**The thickness of a film with (010) faces that gives CoNiGe2 (Pmn2_1) a chosen density of states near the Fermi level**

The target is a density of states near the Fermi level of 0.612 states/eV per atom for CoNiGe2 (Pmn2_1), within 0.020 states/eV per atom. The setting to vary is thickness of a film with (010) faces. Each run uses RPBE in VASP 6.6.1. Before these calculations, the structures were relaxed. The method for that step was PBE. The settings at which a calculation may be performed are restricted to 5.3, 10.7, 16 and 21.3 Å.

Start at 16 Å. The result is 0.684 states/eV per atom. This is too high. One run does not show which way to go. So the second run is at 5.3 Å. It gives 1.056 states/eV per atom. The result got worse. The search turns around to 21.3 Å. The value there is 0.615 states/eV per atom. The target is 0.612 states/eV per atom, and this is within the tolerance. We stop here.